This search goes through 11 crystals that contain zinc until one reaches a band gap of 0.73 eV within 0.10 eV. Calculations use r2SCAN in Quantum ESPRESSO, one candidate at a time. Structure relaxation was done earlier, with PBEsol. The mean atomic mass of each candidate is already known:

```
candidate   structure  mean atomic mass (u)
SrZnO2           Pnma                  46.2
MgZn3O4          P3m1                  35.6
MgZnO2          P-4m2                  30.4
MgZnCd2O4        P3m1                  47.3
Zn3CdO4          Amm2                  46.6
CaZn3O4         Pm-3m                  37.5
Mg2ZnCdO4        Amm2                  36.3
ZnCO3            R-3c                  25.1
K2Zn2O3        P2_1/c                  36.7
Sc2ZnO4        spinel                  31.3
Zn4Cu2AuPt       Pmmm                  97.6
```

Among crystals that contain zinc, a higher mean atomic mass has mostly gone with a smaller band gap in earlier results. The search uses this to pick candidates. First, SrZnO2 is calculated, giving a band gap of 2.78 eV. Since the value is too high, we choose MgZnCd2O4, whose mean atomic mass is higher at 47.3 u. The result is 0.47 eV. The result is below the target. We move to a lower mean atomic mass and try Zn3CdO4 (46.6 u), which gives 0.74 eV. The search therefore ends here, with this crystal as the one sought.